# Target density of SnTe (rock salt): determination of the biaxial strain in the (110) plane

At which biaxial strain in the (110) plane does the density of SnTe (rock salt) reach 6.40 g/cm³, within 0.02 g/cm³? Calculations with PBEsol in VASP answer this. Runs can be performed at -2, -1, 0, +1 and +2 % and at no other setting.

First run: -2 %, with 6.75 g/cm³.

The value so far is too high. Since stretching a crystal usually lowers its density, the next setting is 0 %, which gives 6.57 g/cm³.

A straight line through the last two runs reaches the target at about +1.9 %. The nearest available setting, +2 %, gives 6.40 g/cm³.

The result is within the tolerance, so the search stops here, after three runs.